For CoNiSiGe (Pmn2_1), the biaxial strain in the (001) plane is sought at which its volume per atom comes to 12.54 Å³, within 0.02 Å³, by means of PBE calculations performed with VASP. Calculations are available only at -3.6, -2.4, -1.2 and 0 %, so the answer can be given only in terms of these settings.

Starting at 0 %, the first run returns 12.70 Å³. The present value is too high. Given that stretching a crystal usually gives it more volume, the appropriate step is towards -1.2 %, and the run at that setting returned 12.54 Å³. No further calculation is required, as this result already lies within the tolerance.